Finding a target substitution energy among tellurium-doped crystals that contain phosphorus

We search 9 tellurium-doped crystals that contain phosphorus for a substitution energy of 1.63 eV within 0.08 eV, running MACE-MPA-0 in MACE on one candidate after another. We already know the distance to the site's neighbours of each candidate from earlier calculations, listed here.

| candidate | crystal structure | defect | mean distance to neighbours (Å) |
|---|---|---|---|
| Al2SbP | P-4m2 | Te-doped, cell of 32 atoms | 2.7144 |
| MoP | WC type | Te-doped, cell of 36 atoms | 2.5609 |
| LaRu2P2 | I4/mmm | Te-doped, cell of 25 atoms | 2.6237 |
| In5As4P | R3m | Te-doped, cell of 30 atoms | 2.9142 |
| In4SbAs2P | R3m | Te-doped, cell of 32 atoms | 2.9162 |
| Mg2PCl | R3m | Te-doped, cell of 28 atoms | 2.7815 |
| In3SbP2 | P3m1 | Te-doped, +2% biaxial strain in the (0001) plane, cell of 24 atoms | 2.9096 |
| Ca3Hg3As2P | P3 | Te-doped, cell of 27 atoms | 3.3253 |
| SiP | – | Te-doped, sheet, cell of 36 atoms | 2.6271 |

Among tellurium-doped crystals that contain phosphorus, those with a larger distance to the site's neighbours mostly have a lower substitution energy, according to earlier results. We use this to choose the next candidate. The first calculation, for Te-doped SiP, returns a substitution energy of 0.58 eV. To raise the value, we pick a crystal with a smaller distance to the site's neighbours, Te-doped MoP at 2.5609 Å. It gives 2.66 eV. The straight line through the two latest results hits the target near a distance to the site's neighbours of 2.5937 Å. Te-doped LaRu2P2, at 2.6237 Å, is the nearest remaining choice and returns 1.60 eV. This crystal fits the target of 1.63 eV, and the search stops here.